Search among crystals of space group P3m1 for a specified minimum direct gap

The question addressed here is which of 10 crystals of space group P3m1 reaches a minimum direct gap of 5.663 eV, with a tolerance of 0.200 eV. It is answered by calculating the minimum direct gap with HSEsol in VASP 6.6.1, candidate by candidate. All structures used here were previously relaxed with PBEsol. The mean atomic mass of each candidate is already known and is listed below.

<table>
<tr><th>candidate</th><th>mean atomic mass (u)</th></tr>
<tr><td>AlB2PN2</td><td>17.9</td></tr>
<tr><td>YScAlN3</td><td>33.8</td></tr>
<tr><td>Mg2TeS</td><td>52.1</td></tr>
<tr><td>YScO3</td><td>36.4</td></tr>
<tr><td>GaInBP3</td><td>48.0</td></tr>
<tr><td>Al2InP2N</td><td>40.8</td></tr>
<tr><td>ZnCdO2</td><td>52.4</td></tr>
<tr><td>Al3Sb2P</td><td>59.2</td></tr>
<tr><td>HfSi5Ge6</td><td>62.9</td></tr>
<tr><td>Al5BN6</td><td>19.1</td></tr>
</table>

Previous results for crystals of space group P3m1 suggest that the minimum direct gap is mostly smaller when the mean atomic mass is higher, and the candidates are chosen accordingly.

1. The initial calculation, for ZnCdO2, returns 1.365 eV.
2. This lies below the target. With its lower mean atomic mass of 19.1 u, Al5BN6 is calculated next and gives 5.465 eV.

This lies within the tolerance around the target of 5.663 eV, so this crystal is the one sought. The search required two runs.